## Screening crystals that contain selenium for a given effective electron mass

Which of 8 crystals that contain selenium has an effective electron mass of 0.077 mₑ, within 0.010 mₑ? Candidates are calculated one at a time with AM05 in VASP. Before the calculations, the structures were relaxed using PBE.

Values of the band gap from earlier calculations are available for the candidates and are summarised below.

| candidate | structure | band gap (eV) |
|---|---|---|
| Li4Ge2Se5S | P1 | 1.65 |
| GaAgSeS | C2 | 0.48 |
| Li2GeSe3 | Cc | 1.58 |
| Hf4SeS7 | R3m | 0.50 |
| GaAgSeS | Pc | 0.42 |
| TeSe2 | P4_32_12 | 0.50 |
| LiYTeSe | P3m1 | 0.99 |
| Zn6SeS5 | P3m1 | 1.48 |

For crystals that contain selenium, earlier results indicate that the effective electron mass is mostly larger when the band gap is larger. This rule guided the next choice.

The search begins with LiYTeSe, which gives 0.542 mₑ. The value exceeds the target. Next is GaAgSeS (Pc), whose band gap is smaller, at 0.42 eV. The result is 0.081 mₑ. This is the crystal being searched for, and the search ends after two runs.